Target band gap of MoS2 (R3m) and the corresponding share of S replaced by Se

A band gap of 1.928 eV, within 0.005 eV, was sought for MoS2 (R3m) by varying the share of S replaced by Se. All runs were performed with PBE0@PBE in GPAW. Before the present calculations, all structures had been relaxed using PBE+D3(BJ). Only the values 0, 25, 50, 87.5 and 100 % can be sampled in the calculations.

At 100 %, the first calculation yielded 1.837 eV. With the first run placed at the end of the range and its value found to be too low, the settings on one side were excluded. The calculation at 50 % followed and gave 1.904 eV. A linear estimate from the last two runs places the target near 32 %. The run was made at 25 %, the closest setting available, and gave 1.913 eV. Since the last step approached the target without reaching it, the setting was moved further, to 0 %, yielding 1.931 eV. This result is within the tolerance, so the search was concluded. By interpolation between the runs, a value of exactly 1.928 eV would be reached at about 4.2 %.